This section describes a search for the biaxial strain in the (0001) plane that brings the strain normal to the plane of C (R-3m) to 0.59 %, with a tolerance of 0.06 %. All runs use rev-vdW-DF2 in Quantum ESPRESSO. Runs are possible at the following settings only: -2, -1, +1 and +2 %.

Starting at −1 %, the first result is −0.25 %. The result is too low, and one run does not show which way the setting should be changed. A second run is therefore made at −2 %, giving −0.54 %.

A straight line through the last two runs reaches the target at about +1.9 %. The nearest available setting, +2 %, is used next and gives 0.56 %. The search therefore ends, the target of 0.59 % having been reached within the tolerance after three runs.

For reference, all runs are tabulated below in order of execution.

```
strain (%)  normal strain (%)
−1                      −0.25
−2                      −0.54
2                        0.56
```